Using PBE in VASP, we look for the strain along [11-20] under uniaxial stress that brings the volume per atom of LuY2Ni3Sb3 (P3m1) to 21.360 Å³, within 0.020 Å³. Now, runs can be done at -2, -1, 0, +1 and +2 %, but not at any other setting.

We start at 0 %, which gives 21.144 Å³. What we have so far is too low. Physics helps here: stretching a crystal usually gives it more volume. Following that, the next setting is +1 %, and it gives 21.249 Å³.

Following a straight line through the last two results lands us near +2.1 %. Running at the closest setting, +2 %, we get 21.357 Å³. That is within the tolerance of the target, so the search stops here.